## Share of Ta replaced by Nb as a means to set the lattice parameter a of K3Ta3B2O12 (P-62m)

We determine, with MACE-MPA-0 in MACE, the share of Ta replaced by Nb at which K3Ta3B2O12 (P-62m) attains a lattice parameter a of 8.9373 Å to within 0.0020 Å. The accessible settings are restricted to 0, 33.3, 66.7 and 100 %.

Starting at 66.7 % gives 8.9208 Å. Since the result is too low and a single run fixes no direction, 0 % is tried next and gives 8.8906 Å. Reversing direction to 100 % yields 8.9368 Å. This meets the target of 8.9373 Å within tolerance, ending the search after three runs.